# Matching a given ionisation energy among films with (11-20) faces that contain sulfur

Calculations with PBEsol in VASP are used to identify, among 9 films with (11-20) faces that contain sulfur, a crystal with an ionisation energy of 5.0 eV, within 0.1 eV. Candidates are taken one at a time.

For each candidate, the band gap has been determined in earlier calculations:

```
candidate	crystal structure	film	band gap (eV)
MgHg2S3(11-20)	P3m1	4.1 Å	1.83
Cd2HgS3(11-20)	P3m1	6.2 Å	1.40
Zn2TeS(11-20)	R3m	4.0 Å	2.65
MgCdTeS(11-20)	R3m	4.3 Å	2.55
NaS(11-20)	P6_3/mmc	11.1 Å	1.21
ScCuS2(11-20)	P3m1	5.6 Å	0.91
Zn2Cd2TeS3(11-20)	P3m1	6.1 Å	1.83
Zn3Hg2SeS4(11-20)	R3m	4.0 Å	2.06
ZnAlPS(11-20)	–	13 Å, P at the surface	1.69
```

For films with (11-20) faces that contain sulfur, a larger band gap has in earlier results usually been accompanied by a higher ionisation energy. The next candidate was selected accordingly.

The first candidate is Cd2HgS3(11-20), with a calculated ionisation energy of 5.7 eV. To lower the result, a candidate with a smaller band gap is selected: ScCuS2(11-20) (0.91 eV), giving 5.0 eV. Its value lies within the tolerance, and it is thus the crystal sought.